The target for HfSnSe2S2 (C2) is a volume per atom of 34.602 Å³, within 0.300 Å³. The setting to find is the share of S replaced by Te, and r2SCAN calculations in VASP are used for it. Keep in mind that runs are restricted to 0, 25, 50, 75 and 100 %.

Run one is at 50 % and yields 33.871 Å³. That is too low. One run alone does not tell which way to go, so the next is at 0 %. It gives 31.057 Å³.

That step made things worse. Going the other way, to 100 %, gives 36.808 Å³. Now the target is bracketed by 50 % and 100 %. A run at 75 % gives 35.464 Å³. The search ends without a match. The target of 34.602 Å³ falls between the results for 50 % and 75 %, two neighbouring settings, and neither result is close enough. 50 % comes nearest with 33.871 Å³. Interpolating linearly puts the target at about 61 %.

For reference, the full set of runs in the order they were done:

```
share replaced (%)  volume per atom (Å³)
50                                33.871
0                                 31.057
100                               36.808
75                                35.464
```